**On the isotropic strain required for a given minimum direct gap of BN (wurtzite)**

At which isotropic strain does the minimum direct gap of BN (wurtzite) come to 7.89 eV, within 0.02 eV? Calculations with PBE, carried out in the unnamed code, are used to answer this. The settings for which runs can be made are limited to 0, +0.6, +1.8 and +2.4 %. Values between or beyond these cannot be calculated.

A first run is made at +0.6 %. It gives 8.15 eV. This exceeds the target. To learn which way to go, a second run is made at +1.8 %, which gives 7.97 eV. A straight line through the last two runs reaches the target at about +2.33 %. The nearest available setting is +2.4 %, which gives 7.88 eV. This is within the tolerance, and the search ends here.